Question: at which biaxial strain in the (110) plane does the volume per atom of Al2NiCu (P4/mmm) reach 11.96 Å³, within 0.04 Å³? We answer this with MACE-MPA-0 calculations in MACE. Runs can be done at -4.5, -3, -1.5 and 0 % and nowhere else. Any answer has to come from one of these settings.

Run 1 is at 0 % and gives 12.49 Å³. So far the result is too high. From physics, stretching a crystal usually gives it more volume. The next setting is chosen on the side this points to. -3 % gives 12.05 Å³. The direction was right, but the step was too small. The next run is at -4.5 %, and it gives 11.84 Å³. The target of 11.96 Å³ lies between the results for -4.5 % and -3 %. These two settings are neighbours. Neither result falls within the tolerance. The nearest is -3 %, at 12.05 Å³. A linear estimate puts the matching setting at about -3.6 %.